### Finding the right pressure for the mean nearest-neighbour distance of SiSn2C (R3m)

The aim was a mean nearest-neighbour distance of 2.129 Å for SiSn2C (R3m), within 0.002 Å, by adjusting the pressure. All runs were rev-vdW-DF2 calculations in Quantum ESPRESSO. Bear in mind that the only settings available for runs are 0, 2, 4 and 6 GPa.

I started at 0 GPa, which gave 2.164 Å. Because pressure usually brings the atoms closer together, a value that is too high tells you which side of the range to search. I therefore went to 2 GPa and got 2.151 Å. A straight line through the last two runs reaches the target at about 5.4 GPa. The nearest available setting is 6 GPa, which gave 2.129 Å. That falls within the tolerance, so no further runs were needed.